## On the choice of biaxial strain in the (0001) plane that gives InAs (wurtzite) a desired density

The question here is at which biaxial strain in the (0001) plane the density of InAs (wurtzite) reaches 5.346 g/cm³, within 0.005 g/cm³, and calculations with SevenNet-0 in SevenNet 0.13.0 are used to answer it. It should be kept in mind that the available settings are restricted to -0.5, 0, +0.5 and +1 %, and no calculation can be performed between or beyond them.

A first calculation at 0 % yields 5.316 g/cm³. It is known that stretching a crystal usually lowers its density. With the current value too low, this fixes the side on which the search must continue, and the run with -0.5 % returned 5.348 g/cm³. The value is within the tolerance, so the search stops at this point. The setting that gives exactly 5.346 g/cm³ lies, by interpolation between the runs, at about -0.469 %.